## The energy above the bulk across sheets that contain selenium and the search for a target value

The task is to find, among 9 sheets that contain selenium, a crystal whose energy above the bulk is 0.269 J/m² within 0.006 J/m². The calculations use rev-vdW-DF2 in VASP 6.6.1. They are done one candidate at a time.

The following table lists the layer spacing of the candidates. All values come from earlier calculations.

<table>
<tr><th>candidate</th><th>form</th><th>layer spacing (Å)</th></tr>
<tr><td>NbCrSe2S2</td><td>2 layers</td><td>5.981</td></tr>
<tr><td>Ga2SeS</td><td>3 layers</td><td>7.912</td></tr>
<tr><td>ZnSnSeS</td><td>3 layers</td><td>7.907</td></tr>
<tr><td>W2SnSe2S4</td><td>2 layers</td><td>6.157</td></tr>
<tr><td>BiSb3Te2Se4</td><td>2 layers</td><td>9.787</td></tr>
<tr><td>Ga2TeSe</td><td>2 layers</td><td>8.239</td></tr>
<tr><td>PbSeO3</td><td>2 layers</td><td>4.231</td></tr>
<tr><td>Sn2Se3S</td><td>3 layers</td><td>6.050</td></tr>
<tr><td>WMoSe4</td><td>2 layers</td><td>6.525</td></tr>
</table>

For sheets that contain selenium, layer spacing and energy above the bulk tend to move in opposite directions. A larger layer spacing mostly means a lower energy above the bulk. This trend steers the search. First candidate: WMoSe4, with an energy above the bulk of 0.373 J/m². Too high. The next choice is ZnSnSeS, whose layer spacing is larger, at 7.907 Å. Its result is 0.308 J/m². Linear estimate from the last two results: layer spacing about 8.736 Å. Closest remaining candidate Ga2TeSe (8.239 Å) gives 0.271 J/m². This is the crystal we wanted. No further candidates are needed.